**The biaxial strain in the (110) plane at which CoSi2 (fluorite) reaches a target Drude plasma energy**

To find the biaxial strain in the (110) plane for which the Drude plasma energy of CoSi2 (fluorite) is 6.40 eV (within 0.01 eV), I ran a series of PBEsol calculations in GPAW. Only 0, +1, +2 and +3 % can be used as settings.

At 0 %, the first calculation yields 6.42 eV. First run: an extreme setting, and the value is too high. There is nothing further out in that direction, so the search moves the other way. +2 % gives 6.29 eV. With the target between the values at 0 % and +2 %, I chose +1 %, which lies between these settings, and obtained 6.36 eV. The neighbouring settings 0 % and +1 % give results on either side of the target of 6.40 eV, and no setting between them is available. Neither result lies within the tolerance. The closest is 0 %, with 6.42 eV, and a straight line through both results meets the target near +0.3 %.